The task is to find the thickness of a film with (100) faces at which InBi (P4/nmm) has a work function of 4.128 eV, within 0.006 eV. I use PBEsol in VASP for the calculations. Runs are available at 7.3, 9.8, 12.2 and 14.7 Å and at no other setting.

I begin with 9.8 Å, which yields 4.030 eV. Too low, but from one point I do not know which way to move. A second run at 12.2 Å gives 4.114 eV. I keep going the same way, to 14.7 Å, since the last step was right but too short. It yields 4.128 eV. That is within the tolerance, which ends the search.